### Biaxial strain in the (010) plane and the density of Sc3Ir2RuP3 (Amm2)

The question here is at which biaxial strain in the (010) plane the density of Sc3Ir2RuP3 (Amm2) comes within 0.020 g/cm³ of 9.054 g/cm³. I answered it with PBEsol calculations in GPAW. I can only run the calculation at the following settings: -2, -1, 0, +1 and +2 %.

I started at +1 %, which gives 8.817 g/cm³. So far the value is too low. Since stretching a crystal usually lowers its density, I moved to -1 %, which gives 9.048 g/cm³. I accepted this value, since it lies within the tolerance, and made no further runs.